Among 14 films that contain arsenic, we look for an ionisation energy of 5.237 eV, within 0.040 eV. Calculations with PBE+D3(BJ) in VASP handle one candidate at a time. The crystal structures were relaxed beforehand with PBE. Each candidate's band gap is already known from past calculations. The table gathers them in one place.

| candidate | crystal structure | film | band gap (eV) |
|---|---|---|---|
| Al2Ga2InAs5(010) | Cm | 4.1 Å | 1.7 |
| GaAlAs2(11-20) | R3m | 8.1 Å | 1.1 |
| Al3Ga2As3P2(100) | Imm2 | 8.0 Å | 1.2 |
| GaAs(110) | zinc blende | 10.2 Å | 0.8 |
| AlGa2Sb2As(010) | Imm2 | 8.6 Å | 0.7 |
| In3AsP2(100) | I-4m2 | 8.5 Å | 1.0 |
| AlGa2SbAs2(11-20) | P3m1 | 4.2 Å | 1.4 |
| Al2GaAs3(100) | Imm2 | 8.1 Å | 1.1 |
| AlIn2SbAs2(11-20) | P3m1 | 6.6 Å | 0.5 |
| AlBAs2(11-20) | R3m | 9.3 Å | 0.4 |
| Al2AsP(11-20) | R3m | 9.9 Å | 0.9 |
| AlAs(10-10) | wurtzite | 7.0 Å | 1.6 |
| Na2LiGaAs2(110) | Cmce | 13.9 Å | 0.7 |
| Ca4LiGaAs4(010) | Cm | 4.2 Å | 1.0 |

For films that contain arsenic, the band gap and the ionisation energy tend to rise together. Earlier results show that a larger band gap mostly means a higher ionisation energy. The search follows that hint. We start with Na2LiGaAs2(110). The calculation gives 4.124 eV. The result falls short. We turn to a crystal with a larger band gap: Al2Ga2InAs5(010), at 1.7 eV. Its result is 5.365 eV. Following a straight line through the last two points leads to a band gap of about 1.6 eV. Among the remaining crystals, AlAs(10-10) is closest, at 1.6 eV. It yields 5.388 eV. The result for AlAs(10-10) moved away from the target, against the rule of thumb. So the band gap is not all that counts. The search goes on. Since the result is above the target, AlGa2SbAs2(11-20) is chosen next for its smaller band gap of 1.4 eV. Its result is 5.201 eV. That makes this crystal the answer. It took four runs to find it.